### Effect of share of Te replaced by Se on the formation energy of Bi5SbTe9 (single layer)

Calculations with PBEsol in the unnamed code were run to find the share of Te replaced by Se that brings the formation energy of Bi5SbTe9 (single layer) to -0.2799 eV/atom, within 0.0060 eV/atom. Runs are restricted to 0, 11.1, 66.7, 77.8 and 100 %, and no intermediate settings can be computed.

A first run at 66.7 % results in -0.2633 eV/atom. With the value above the target and only one run so far, a second run at 77.8 % is needed. It yields -0.2787 eV/atom. The target of -0.2799 eV/atom is met within the tolerance, and no further runs are needed.